### Finding the share of Sb replaced by As that gives AlGaIn2Sb4 (Pmm2) a chosen formation energy

For AlGaIn2Sb4 (Pmm2), the formation energy depends on the share of Sb replaced by As. The search seeks a formation energy of −0.135 eV/atom, within 0.009 eV/atom. The calculations use UPET 0.3.1 with PET-OMat-S. The possible settings are 0, 25, 50, 75 and 100 %. Values between them were not calculated.

At 50 %, the first result is −0.188 eV/atom.

This falls short of the target. A second run is needed to find the direction. At 25 %, the value is −0.141 eV/atom.

This is within the tolerance, and the search ended.